We look for a maximum zone-centre phonon frequency without LO shift of 146 cm⁻¹, within 9 cm⁻¹, among 11 crystals of space group Pmm2. One crystal is calculated at a time. The method is PBEsol, and the program is VASP 6.6.1. For reference, the table gives the mean nearest-neighbour distance of all candidates. The numbers are from earlier calculations.

```
candidate    mean nearest-neighbour distance (Å)
PtIrSi2                                     2.41
Zn3HgTe2Se2                                 2.54
Mg3AsP                                      2.61
KCuAgI3                                     2.83
Al8As7P                                     2.44
CoCu3                                       2.45
ScCuTeO                                     2.18
Al2In2Bi3P                                  2.62
Sc2AlInN4                                   2.17
GaInSbAs                                    2.58
Al5GaAs6                                    2.46
```

The choice of candidate relies on earlier results for crystals of space group Pmm2. In those results, the maximum zone-centre phonon frequency without LO shift is mostly lower where the mean nearest-neighbour distance is larger.

First, Sc2AlInN4 is calculated. It gives 659 cm⁻¹.

This is too high. So a crystal with a larger mean nearest-neighbour distance is next: Al2In2Bi3P, with 2.62 Å. It gives 375 cm⁻¹.

This lies above the target. Next is KCuAgI3, whose mean nearest-neighbour distance is larger, at 2.83 Å. Its result is 145 cm⁻¹.

The result is within the tolerance of the target. This crystal is the answer, found after three runs.